Target: a lattice parameter c of 7.23 Å for MgZnTe2 (P3m1), within 0.03 Å. The share of Te replaced by Se is varied, and each run is calculated with PET-OMat-S+D3(BJ) in UPET 0.3.1. Results can be obtained for 0, 16.7, 66.7, 83.3 and 100 %, but not for intermediate or other settings.

The first run, at 0 %, gives 7.29 Å. With the value of the first run too high at the extreme setting, the search can proceed in one direction only. It continues with 66.7 %, giving 6.90 Å.

A linear estimate from the last two runs gives about 10 %. The closest setting available is 16.7 %, which yields 7.21 Å. This is within tolerance of the target, 7.23 Å, and the search ends after three runs.